### Worked example: tuning the lattice parameter c of AlB3N4 (Imm2) through the pressure

For AlB3N4 (Imm2), we look for the pressure at which the lattice parameter c comes to 4.6994 Å, allowing a deviation of 0.0006 Å. Each run uses PET-OMat-S+D3(BJ) in UPET. Calculations are available only at the following settings: 0, 1.5, 3 and 4.5 GPa.

The first run, at 0 GPa, gives 4.7080 Å. So far the result is too high. We know that pressure usually shortens the lattice parameters. Following that, the next run uses 3 GPa and yields 4.6997 Å. This is within the tolerance, so the search ends.